### Screening sheets that contain hydrogen for a target ionisation energy

The ionisation energy of 10 sheets that contain hydrogen is calculated one by one with rev-vdW-DF2 (VASP) until one reaches 4.54 eV within 0.10 eV.

Known values of band gap from previous calculations, per candidate:

| candidate | form | band gap (eV) |
|---|---|---|
| NiH2O2 | single layer | 0.682 |
| CdH2O2 | 4 layers | 1.735 |
| ZnCdH4O4 | 2 layers | 1.969 |
| MoSiH4N2 | single layer | 1.793 |
| As3H5O10 | single layer | 3.299 |
| GeH | 3 layers | 0.838 |
| LiH2NO3 | 2 layers | 2.476 |
| Si3H | parallel, H over a hollow | 0.885 |
| SiH | 3 layers | 2.069 |
| Mg2H2O3 | single layer | 2.401 |

Earlier results for sheets that contain hydrogen show that a larger band gap mostly goes with a higher ionisation energy. This guides the choice of candidates here.

Run 1, SiH: ionisation energy 5.31 eV.

Above target. The next candidate, CdH2O2, has a smaller band gap of 1.735 eV and returns 4.47 eV.

This crystal fits. No further candidates checked.